Target: density of SiGe7 (Cmm2) equal to 4.922 g/cm³, tolerance 0.010 g/cm³. Variable: biaxial strain in the (001) plane. Method: Tersoff. Program: LAMMPS 22 Jul 2025. Runs are available only at the following settings: -1, 0, +1 and +2 %.

Run 1, at +2 %: 4.849 g/cm³.

The current result is too low. It is known that stretching a crystal usually lowers its density. Accordingly, +1 % is chosen next. Result: 4.922 g/cm³. This is within the tolerance, and the search ends.